At which pressure does the lattice parameter c of Os (hcp) reach 4.293 Å, within 0.001 Å? PBEsol calculations in CP2K are used to find out. Runs are available only at 0, 1.5, 3, 4.5 and 6 GPa.

A first calculation at 4.5 GPa yields 4.298 Å.

The result so far is too high. Since pressure usually shortens the lattice parameters, the next run uses 6 GPa, which gives 4.293 Å. The result matches the target of 4.293 Å within the tolerance, so the search stops after two runs.